# Which of the films with (111) faces that contain platinum reaches the wanted surface energy

This section describes a search among 13 films with (111) faces that contain platinum for a surface energy of 1.679 J/m², within a tolerance of 0.040 J/m². Each candidate was calculated in turn with PBEsol as implemented in VASP. For each candidate, the mean nearest-neighbour distance is already known from earlier calculations, as listed below.

| candidate | crystal structure | film | mean nearest-neighbour distance (Å) |
|---|---|---|---|
| VPt3(111) | Cu3Au type | 8.9 Å | 2.61 |
| Al2Pt(111) | antifluorite | 17.0 Å | 2.53 |
| Ni3Pt(111) | Cu3Au type | 4.2 Å | 2.48 |
| FePt3(111) | Cu3Au type | 4.5 Å | 2.61 |
| PtRu3(111) | Cu3Au type | 8.8 Å | 2.60 |
| Ag3Pt(111) | Cu3Au type | 4.6 Å | 2.76 |
| TiPt3(111) | Cu3Au type | 4.5 Å | 2.57 |
| ZnPt3(111) | Cu3Au type | 8.9 Å | 2.70 |
| Cu3Pt(111) | Cu3Au type | 8.5 Å | 2.56 |
| NdPt3(111) | Cu3Au type | 4.7 Å | 2.77 |
| In2Pt(111) | antifluorite | 3.7 Å | 2.72 |
| Fe3Pt(111) | Cu3Au type | 8.5 Å | 2.57 |
| MnPt3(111) | Cu3Au type | 8.9 Å | 2.70 |

Among films with (111) faces that contain platinum, a larger mean nearest-neighbour distance mostly goes with a lower surface energy, according to earlier results. This guides which candidate to try next.

We started with VPt3(111), which gives 2.009 J/m².

Too high a value calls for a larger mean nearest-neighbour distance. The next candidate is ZnPt3(111), at 2.70 Å, and it gives 1.697 J/m².

With this result, the crystal is identified after two runs.